The aim is a band gap of 1.77 eV for K2Se (antifluorite), within 0.05 eV, and the pressure needed for it is determined by calculation (PBEsol, the unnamed code). Runs are possible at -2, -1, 0, 0.3, 0.7, 1.5, 3, 5, 7.5 and 10 GPa and at no other settings.

A first run was made at 0 GPa, giving 2.11 eV. A second run at 1.5 GPa was needed, because the value was too high and one run alone gives no direction. It yielded 2.26 eV. According to a straight line through the last two points, the target lies at about -3.40 GPa. A run at the nearest setting, -2 GPa, yielded 1.77 eV. The result lies within the tolerance of the target, and no further runs are made. In total, three runs were required.